Searching over the biaxial strain in the (0001) plane for a wanted band gap of LaAl2BiO6 (R32)

We look for the biaxial strain in the (0001) plane at which LaAl2BiO6 (R32) has a band gap of 3.180 eV. A result within 0.009 eV of this counts as a match. All runs use r2SCAN+D3(BJ)-ATM in the unnamed code. It helps to know from the start that runs are possible only at -1, 0, +1 and +2 % and at no setting in between.

The search starts at 0 %, where the result is 3.244 eV. We are too high so far. A single run does not show which way to go, so a second run at -1 % is needed. It gives 3.298 eV. The last two runs define a straight line, and that line reaches the target near +1.2 %. The closest setting on offer is +1 %. It gives 3.180 eV. This is within the tolerance, so we stop. In total the search needed three runs.